### Screening crystals that contain tellurium for a target band gap

I looked for a band gap of 3.64 eV, within 0.10 eV, among 15 crystals that contain tellurium. Each candidate was calculated in turn, using DD-RSH-CAM in VASP. All crystal structures come from an earlier relaxation with HSE06.

The table lists the mean atomic mass of each candidate. These values were known beforehand.

\begin{tabular}{lrr}
\hline
candidate & structure & mean atomic mass (u) \\
\hline
Zn2TeSe & P-4m2 & 84.3 \\
NbAg3Te3Se & R3m & 109.8 \\
MgCdTe2 & P-4m2 & 98.0 \\
AgInTe2 & I-42d & 119.5 \\
Mg2Cd3Te5 & I-4m2 & 102.4 \\
NbAg3Te3Se & Ima2 & 109.8 \\
Mg2TeS & Cm & 52.1 \\
ZnTe & P6\_422 & 96.5 \\
TeO2 & P4\_12\_12 & 53.2 \\
LaAuTe2 & Pnnm & 147.8 \\
MgTe & wurtzite & 76.0 \\
AlGaCu2Te4 & I-4 & 91.8 \\
Al5Sb3Te3 & Pmm2 & 80.3 \\
SrMnTeO6 & P312 & 40.7 \\
ZnTe & wurtzite & 96.5 \\
\hline
\end{tabular}

For crystals that contain tellurium, earlier results show a clear trend. A higher mean atomic mass usually means a smaller band gap. So I picked candidates with that in mind. The first candidate was NbAg3Te3Se (Ima2). Its band gap came out at 2.11 eV. The result was below the target. So I went to a lower mean atomic mass and chose MgTe (76.0 u). That gave 3.67 eV. This one fits, so I stopped here.